Which of 11 crystals of space group R-3m has an elastic constant C33 of 293 GPa, within 8 GPa? Candidates are calculated one at a time with LDA in SIESTA. The table lists the mean nearest-neighbour distance for each candidate, taken from earlier calculations.

| candidate | mean nearest-neighbour distance (Å) |
|---|---|
| Ge2SeS | 2.712 |
| YAgO2 | 2.082 |
| CsCd4P3 | 2.673 |
| CaPbSe2 | 2.952 |
| CaCN2 | 1.539 |
| Bi2S3 | 2.783 |
| InAgO2 | 2.078 |
| LiCu3O2 | 1.782 |
| SrPbSe2 | 3.059 |
| InAgSe2 | 2.776 |
| MgPbSe2 | 2.828 |

Among crystals of space group R-3m, earlier results show that a larger mean nearest-neighbour distance mostly goes with a lower elastic constant C33. This guides the choice of candidates.

InAgO2 comes first and gives 354 GPa.

Since the value is too high, the next candidate is CsCd4P3, whose mean nearest-neighbour distance is larger (2.673 Å). Result: 85 GPa.

Linear estimate: mean nearest-neighbour distance of about 2.213 Å. Nearest remaining candidate: YAgO2 (2.082 Å), giving 290 GPa.

The search stops here, since this crystal matches 293 GPa.